At which strain along [110] under uniaxial stress does GaP (zinc blende) have a minimum direct gap of 1.51 eV, within 0.02 eV? We answer this question with PBE+D3 calculations in SIESTA. For this question, the available settings are 0, +1.5, +3 and +4.5 %, and we cannot compute any values in between.

We begin with a run at 0 %, which gives 1.79 eV. I start at one end of the range, and the result is too high. This leaves settings on one side only. With +3 %, the value becomes 1.50 eV. The search stops here, with two runs in total, because this value matches 1.51 eV closely enough. If we interpolate between the runs, we find that exactly 1.51 eV lies at about +2.90 %.